## Screening of point defects in crystals that contain niobium with respect to defect formation energy

The aim was to find which of 9 point defects in crystals that contain niobium has a defect formation energy of 6.621 eV to within 0.200 eV. Candidates were calculated one after another with VASP at the r2SCAN level. The maximum shift of a host atom of each candidate, as known from earlier calculations, is listed in the following table.

| candidate | crystal structure | defect | max. shift of a host atom (Å) |
|---|---|---|---|
| TaNb3N4 | Pmm2 | Nb vacancy (site 3 of 3), cell of 31 atoms | 0.1 |
| Nb2AsC | P6_3/mmc | As interstitial, cell of 33 atoms | 0.4 |
| ZrNbC2 | R-3m | Zr vacancy, cell of 27 atoms | 0.1 |
| NbGe3 | Pm-3n | Nb vacancy, cell of 31 atoms | 0.1 |
| ZrNbO4 | P-4m2 | Zr vacancy, cell of 23 atoms | 0.3 |
| TaNbAsP | Cm | As-on-P antisite (site 1 of 2), cell of 24 atoms | 0.0 |
| Ti2TaNbC4 | R3m | Nb-on-Ti antisite (site 2 of 2), cell of 32 atoms | 0.0 |
| TaNb2C3 | I4/mmm | C vacancy (next to 2 Nb and 4 Ta), cell of 29 atoms | 0.1 |
| NbMoC2 | P-3m1 | Nb vacancy, cell of 35 atoms | 0.2 |

The choice of the next candidate was based on earlier results for point defects in crystals that contain niobium, according to which a larger maximum shift of a host atom is mostly accompanied by a higher defect formation energy.

1. A value of 0.666 eV was obtained for the first candidate, the Nb-on-Ti antisite in Ti2TaNbC4.
2. This result is too low, so a crystal with a larger maximum shift of a host atom was chosen next: the Zr vacancy in ZrNbO4, whose maximum shift of a host atom is 0.3 Å. It gave 4.851 eV.
3. Fitting a straight line to the last two results pointed to a maximum shift of a host atom of about 0.4 Å. Next was the As interstitial in Nb2AsC, with 0.4 Å, the nearest available. Result: 6.566 eV.

This crystal matches the target of 6.621 eV within the tolerance and was accordingly taken as the result of the search.